One of 16 crystals that contain tantalum is to be identified whose density of states near the Fermi level comes to 0.590 states/eV per atom, within 0.020 states/eV per atom. The candidates are calculated in turn with AM05 in Elk. The crystal structures had previously been relaxed with PBEsol. For all candidates the mean atomic mass is available in advance. It is listed below.

| candidate | mean atomic mass (u) |
|---|---|
| TaMoCN (P3m1) | 75.73 |
| TaRu (CsCl type) | 141.01 |
| Ti3TaSi3Ge (Pm) | 60.18 |
| HfTaAlC (P-3m1) | 99.61 |
| TaW (CsCl type) | 182.39 |
| TaW (P4/mmm) | 182.39 |
| Ta2PtW (P4/mmm) | 185.20 |
| TaNbC (P3m1) | 95.29 |
| TaVC2 (R-3m) | 63.98 |
| TiTaAlC (P-3m1) | 66.95 |
| ZrTaCN (P3m1) | 74.55 |
| TiTaCN (P3m1) | 63.71 |
| ScTaGa2As2 (F222) | 85.87 |
| TaAl3 (I4/mmm) | 65.47 |
| TaMo (CsCl type) | 138.45 |
| TaMoC2 (P-6m2) | 75.23 |

Earlier results for crystals that contain tantalum show that those with a higher mean atomic mass mostly have a higher density of states near the Fermi level. This guides the choice of the next candidate.

The search begins with TaW (CsCl type). Its density of states near the Fermi level is 0.690 states/eV per atom. Being above the target, the result points to a crystal with a lower mean atomic mass. For TaMo, with 138.45 u, the calculation gives 0.592 states/eV per atom. With 0.592 states/eV per atom, TaMo satisfies the target, and the search is complete after two runs.